The shear strain between [110] and [001] at which InP (zinc blende) reaches the wanted mean nearest-neighbour distance

The question was at which shear strain between [110] and [001] the mean nearest-neighbour distance of InP (zinc blende) reaches 2.5773 Å, to within 0.0008 Å. I've tried to answer it with PBE calculations in CP2K. The calculations can only be run at 0, +1.2, +2.4 and +3.6 %.

I started at 0 %, which gave 2.5882 Å. The first run used a setting at one end of the range, and its result was too high. That leaves only the settings on one side, so I tried +1.2 % next, which gave 2.5829 Å. A straight line through the last two runs reaches the target at about +2.5 %. The nearest available setting is +2.4 %, which gave 2.5777 Å. This meets the target of 2.5773 Å. The answer is therefore +2.4 %, with 2.5777 Å, found in three runs.